MoN (P6_3/mmc): adjusting biaxial strain in the (0001) plane to reach a chosen density

The question here is which biaxial strain in the (0001) plane gives MoN (P6_3/mmc) a density of 9.21 g/cm³, within 0.03 g/cm³. We calculate the density with PBE+rVV10L, using VASP 6.6.1. Our runs are limited to the settings -2, -1, 0, +1 and +2 %.

We start at 0 % and obtain 9.09 g/cm³. The current value is too low, and stretching a crystal usually lowers its density. The next setting is therefore -1 %. It returns 9.23 g/cm³. This lies within the tolerance of the target, so the search ends after two runs.